## Finding a crystal with a chosen work function among sheets that contain niobium

The goal is to find which of 9 sheets that contain niobium has a work function of 7.255 eV, within 0.040 eV. The work function is calculated with PBEsol in GPAW 26.7.0, one candidate at a time. Earlier calculations provide the mean nearest-neighbour distance of all candidates. These values are listed below.

| candidate | mean nearest-neighbour distance (Å) |
|---|---|
| Hf3NbSe8 | 2.6234 |
| Ta3NbSe8 | 2.5829 |
| NbCrS4 | 2.3603 |
| Nb2PdTe6 | 2.7004 |
| NbW3Se4S4 | 2.4439 |
| Nb2SnSe6 | 2.6206 |
| NbMoS4 | 2.4101 |
| NbMo3O8 | 2.0214 |
| TaNbSe2O2 | 2.2484 |

We use a trend to guide the search. For sheets that contain niobium, earlier results link a larger mean nearest-neighbour distance to a smaller work function in most cases.

First, Nb2SnSe6 is calculated. The result is 5.188 eV.

The result falls short of the target. The next crystal needs a smaller mean nearest-neighbour distance. NbMo3O8 fits this with 2.0214 Å. Its result is 7.251 eV.

The result lies within the tolerance. This crystal is the answer, found after two runs.